The search seeks, among 12 sheets that contain gallium, one with a band gap of 2.33 eV to within 0.09 eV, calculating each candidate in turn with LDA in GPAW 26.7.0. For each candidate, the mean nearest-neighbour distance from earlier calculations is as follows.

\begin{tabular}{lrr}
\hline
candidate & form & mean nearest-neighbour distance (Å) \\
\hline
GaTlSeS & single layer & 2.492 \\
Al2GaIn3Se3S3 & single layer & 2.457 \\
Ga4TeSe2S & single layer & 2.416 \\
Ga2TeSe2 & single layer & 2.582 \\
GaInSe2 & parallel, Se over Ga & 2.529 \\
Ga2GeSe4 & single layer & 2.531 \\
Ga2SeS & single layer & 2.383 \\
GaSBr & single layer & 2.435 \\
GaSe & single layer & 2.428 \\
GaInSe3 & single layer & 2.564 \\
Ga2TeS & single layer & 2.444 \\
YGaSe3 & 2 layers & 2.511 \\
\hline
\end{tabular}

Among sheets that contain gallium, a larger mean nearest-neighbour distance has mostly gone with a smaller band gap in earlier results. The choice of candidates follows this rule.

GaInSe3 is taken first and gives 0.00 eV.

Too low, so the search turns to a smaller mean nearest-neighbour distance, choosing Ga4TeSe2S (2.416 Å), which gives 1.56 eV.

Since the value is too low, Ga2SeS follows, with its smaller mean nearest-neighbour distance of 2.383 Å. The result is 2.33 eV.

This crystal is therefore the one sought, and the search ends.